Find which of 12 crystals that contain boron has a mean nearest-neighbour distance within 0.02 Å of 2.21 Å. Each candidate is calculated in turn, using AM05 in VASP 6.6.1. The mean atomic mass, already known for each candidate, is listed below.

```
candidate,structure,mean atomic mass (u)
GaB2PN2,I-4m2,25.1
BSi2N,Pmm2,20.2
Nb3B2,P4/mbm,60.1
Al2GaB3Sb6,P3m1,73.9
Re3B,Cmcm,142.4
Hf3TiB4,Cmmm,78.3
Cs2GaBSe6,P2_1,82.0
V3B2,P4/mbm,34.9
CsBSe3,P2_1/c,76.1
VB2,P6/mmm,24.2
B4SbAs3,P-43m,48.7
NiB,Cmcm,34.8
```

Earlier results suggest that, for crystals that contain boron, a higher mean atomic mass usually comes with a larger mean nearest-neighbour distance, so we choose accordingly.

1. First, B4SbAs3: 2.11 Å.
2. Too low, so Nb3B2 is tried next, with its higher mean atomic mass of 60.1 u. Result: 2.22 Å.

This is the crystal we were looking for, so the search ends here.